## Which biaxial strain in the (0001) plane gives HfRhGe (P-62m) the wanted volume per atom

At which biaxial strain in the (0001) plane does the volume per atom of HfRhGe (P-62m) reach 16.003 Å³, within 0.010 Å³? We answer this with PBEsol calculations in VASP 6.6.1. The choice of settings is limited to 0, +0.75, +1.5 and +2.25 %.

Starting at +2.25 % gives 16.267 Å³. The value so far is too high. Since stretching a crystal usually gives it more volume, the next run uses +0.75 %. It gives 16.093 Å³.

A straight line through the last two runs reaches the target at about -0.03 %. The nearest available setting is 0 %, which gives 15.999 Å³. This falls within the tolerance. The search is complete after three runs.